The aim is to find the biaxial strain in the (001) plane at which the volume per atom of ScTaH2 (Pmmm) reaches 11.126 Å³, within 0.020 Å³. This is determined by calculations with PBEsol in VASP. Only the settings -1.5, -0.75, 0, +0.75 and +1.5 % can be used for the runs.

The search was started at +0.75 %, where a value of 11.257 Å³ was obtained. Because stretching a crystal usually gives it more volume, a result that is too high indicates on which side the next setting lies. 0 % was therefore run, giving 11.162 Å³.

The change was in the right direction but insufficient, and -0.75 % was therefore tried next, yielding 11.063 Å³. Neither -0.75 % nor 0 % gives a result within the tolerance of the target, although 11.126 Å³ lies between the two. No further settings are available between them. The best result is 11.162 Å³, obtained with 0 %, and the target corresponds to about -0.27 % on a straight line between the two results.